Selecting from crystals of four elements by density

Which of these 10 crystals of four elements has a density of 4.35 g/cm³, within 0.20 g/cm³? We calculate the density with PBE in VASP, one candidate at a time. Here are the candidates together with their known mean atomic mass.

```
candidate,mean atomic mass (u)
LuFeBi2O6 (R3),74
TiNb3Al2C2 (P-3m1),51
ZrHfSnS6 (P3m1),65
TaVMoP3 (P3m1),70
Mg2HfSnO6 (I4/m),44
FeCoNi2B4 (Pm),34
CaMgHN (I4_1md),20
Sr2HfSnO6 (P4/mbm),57
YSc2Al3N6 (P2/m),29
Hf2Ta3CrC6 (Cm),85
```

Earlier results for crystals of four elements show that those with a higher mean atomic mass mostly have a higher density. We use this to guide the choice.

We begin with CaMgHN, which gives 2.42 g/cm³. That is too low, so we turn to a crystal with a higher mean atomic mass: FeCoNi2B4, with 34 u. It gives 7.22 g/cm³. A linear estimate from the last two results points to a mean atomic mass near 26 u. The closest remaining candidate is YSc2Al3N6 (29 u), which gives 4.27 g/cm³. This crystal is the one we were looking for, since its result lies within the tolerance of the target.